This memo records a search among 11 point defects in crystals that contain oxygen for a change in volume per atom of 1.2 % within 0.1 %, calculating one candidate at a time with GFN1-xTB in tblite. For each candidate, distance to the site's neighbours is already available from earlier calculations:

| candidate | crystal structure | defect | mean distance to neighbours (Å) |
|---|---|---|---|
| Ru2O3 | C2/c | 4.17% F | 2.29 |
| TiRu3O8 | Cmmm | N-doped, cell of 24 atoms | 1.87 |
| TiO2 | P4_2/mnm | Al-doped, +1.2% biaxial strain in the (001) plane, cell of 24 atoms | 1.95 |
| IrRu3O8 | R-3 | F-doped, cell of 24 atoms | 2.15 |
| Ga3InO6 | Cm | 16.7% Si | 1.66 |
| AlGa3O6 | R3 | In-doped, cell of 40 atoms | 2.21 |
| TiO | P-62m | 5.56% Pb | 2.44 |
| Ga2O3 | C2/m | Al-doped, cell of 30 atoms | 1.82 |
| Ti4O5 | I4/m | 6.25% Cd | 2.52 |
| Ti2O | CdI2 type | S-doped, cell of 27 atoms | 2.31 |
| Ga4SnO8 | C2/m | Al-doped, cell of 26 atoms | 1.80 |

Earlier results for point defects in crystals that contain oxygen show that a larger distance to the site's neighbours mostly goes with a larger change in volume per atom. This guides the choice among point defects in crystals that contain oxygen.

Starting with Al-doped Ga4SnO8, the calculated change in volume per atom is -0.6 %. Since the value falls short of the target, F-doped IrRu3O8 is chosen next for its larger distance to the site's neighbours of 2.15 Å. Result: 1.2 %. This crystal satisfies the requirement, so no further candidates are checked. Total: two runs.